For GaN (wurtzite), the question is which biaxial strain in the (11-20) plane gives a minimum direct gap of 2.43 eV within 0.01 eV. It is answered with LDA calculations, run in SIESTA 5.4.2. The choice is limited to -3.6, -2.4, -1.2 and 0 %, since these are the only settings at which runs can be made.

At 0 %, the first run yields 2.20 eV. The first run used a setting at one end of the available range, and its result was too low. Only settings on one side of it remain, so the next run uses -1.2 %, which gives 2.29 eV. A straight line through the last two runs reaches the target at about -3.1 %. The nearest available setting is -3.6 %, which gives 2.43 eV. This is within the tolerance of the target, so the search ends after three runs.